The uniaxial stress of PdPt3Ge4 (Pm) as a function of strain along [010] under uniaxial stress

To establish the strain along [010] under uniaxial stress that gives PdPt3Ge4 (Pm) a uniaxial stress of -2.4 GPa, within 0.2 GPa, a series of r2SCAN calculations is run in VASP. Calculations are available only at -2, -1, +1 and +2 %.

At +2 %, the starting point, the calculation gives 2.5 GPa. The value obtained so far is too high. Since more stretching needs more tensile stress, the next setting is +1 %, which gives 1.3 GPa. The last two results, joined by a straight line, point to about -2.1 %. The nearest available setting is used, at -2 %, and gives -2.5 GPa. This lies within the tolerance, and no further runs are required.

The runs described above are listed below in the order in which they were carried out.

```json
[
  {"strain (%)": 2, "uniaxial stress (GPa)": 2.5},
  {"strain (%)": 1, "uniaxial stress (GPa)": 1.3},
  {"strain (%)": -2, "uniaxial stress (GPa)": -2.5}
]
```